### Biaxial strain in the (001) plane as a means to set the band gap of WMo3O12 (Pm)

This section finds the biaxial strain in the (001) plane at which WMo3O12 (Pm) has a band gap of 1.50 eV, within 0.04 eV. The runs use rVV10 in VASP 6.6.1. The calculations cover only the settings -2.4, -1.2, 0, +1.2 and +2.4 %.

The search starts at +2.4 %. This gives 1.78 eV. Too high a result at the end of the range leaves only one direction open. The first run gave such a result. The next run therefore uses +1.2 %. It yields 1.61 eV. A linear estimate from the last two runs puts the target near +0.4 %. The closest available setting is 0 %, which gives 1.43 eV. The search ends without a match. 0 % and +1.2 % are adjacent settings, and their results bracket 1.50 eV. Neither is close enough. 0 % comes closest, at 1.43 eV. Between the two, a straight line crosses 1.50 eV at about +0.5 %.